**Films with (11-20) faces: search by minimum direct gap**

The goal is to find, among 9 films with (11-20) faces, one with a minimum direct gap of 1.970 eV ± 0.050 eV. Each candidate is calculated with LDA in CP2K.

For each candidate, the mean nearest-neighbour distance is already known from previous calculations:

```
candidate	crystal structure	film	mean nearest-neighbour distance (Å)
SnPbTeS(11-20)	R3m	8.6 Å	2.7262
AlGaSbAs(11-20)	P3m1	8.3 Å	2.4602
SnPbTeSe(11-20)	R3m	8.8 Å	2.8160
CdZnS2(11-20)	R3m	7.9 Å	2.3314
GaAlN2(11-20)	P3m1	9.5 Å	1.8477
CdSnTe2(11-20)	R-3m	4.4 Å	2.8087
Al5Ga3B2N10(11-20)	–	8 Å, B at the surface	1.7251
GeSnTeS(11-20)	R3m	4.2 Å	2.5465
HgZnTe2(11-20)	R3m	6.7 Å	2.6269
```

The choice of candidate follows a trend seen in earlier results for films with (11-20) faces: a larger mean nearest-neighbour distance mostly comes with a smaller minimum direct gap.

The first candidate is SnPbTeSe(11-20), with a minimum direct gap of 0.784 eV.

The value falls short. GaAlN2(11-20), with a smaller mean nearest-neighbour distance of 1.8477 Å, is tried next and gives 2.421 eV.

Since the value is too high, we choose CdZnS2(11-20), whose mean nearest-neighbour distance is larger at 2.3314 Å. The result is 2.002 eV.

The search therefore ends here, with this crystal as the one sought.